Calculations with PBE in the unnamed code are used to identify which of 10 crystals that contain erbium has a net spin moment per atom of 0.98 μB, within 0.02 μB. The candidates are treated one at a time.

Earlier calculations provide the volume per atom for each candidate, as given in the following table.

```
candidate            volume per atom (Å³)
ErAl2 (cubic Laves)                20.372
ErAgSO (I-4m2)                     18.020
ErGa5Co (P4/mmm)                   17.293
DyEr (WC type)                     34.057
LiErSe2 (R-3m)                     23.051
GdErV2O8 (I-4m2)                   13.777
ErCuAs2 (P4/nmm)                   18.884
ErLu (WC type)                     31.089
ErY (WC type)                      33.303
ErVO4 (I4_1/amd)                   13.478
```

Among crystals that contain erbium, a larger volume per atom has mostly gone with a larger net spin moment per atom in earlier results, and the search makes use of this.

A first calculation for LiErSe2 yields 0.73 μB. The result lies below the target. Moving to a larger volume per atom, the next candidate is ErLu, at 31.089 Å³, and it gives 0.98 μB. The search is complete, since this crystal meets the target, 0.98 μB.